At which strain along [001] under uniaxial stress does NaCl (rock salt) reach a volume per atom of 22.188 Å³, within 0.030 Å³? This is determined by calculations with PET-MAD-S 1.6 in UPET. Runs exist for -1, 0, +1 and +2 % only. Other settings are not covered.

Starting value: 21.842 Å³ at −1 %.

0 % is chosen next. The value so far is too low, and stretching a crystal usually gives it more volume. The run with 0 % gives 21.984 Å³.

The last two runs, joined by a straight line, give an estimate of +1.4 %. At +1 %, the nearest setting available, the result is 22.128 Å³.

The value moved toward the target but did not reach it, so +2 % is tried next. It gives 22.274 Å³.

Result: no setting within the tolerance. Neighbouring settings +1 % and +2 % give values on either side of 22.188 Å³. The nearer one is +1 %, at 22.128 Å³. Interpolating linearly, 22.188 Å³ would be reached at about +1.4 %.